The question here is at which strain along [1-100] under uniaxial stress the mean nearest-neighbour distance of TaSiC2 (R3m) reaches 1.949 Å, within 0.001 Å. We answer it with r2SCAN calculations in VASP 6.6.1. The settings we can run are -2.4, -1.6, -0.8 and 0 %, and those are the only ones available to us.

Starting at 0 %, we get 1.961 Å.

The value so far is too high. We know that stretching a crystal usually moves its atoms apart, so the next setting should be on the side this points to. That is -1.6 %, and it gives 1.949 Å.

That is within the tolerance, and the search stops after two runs.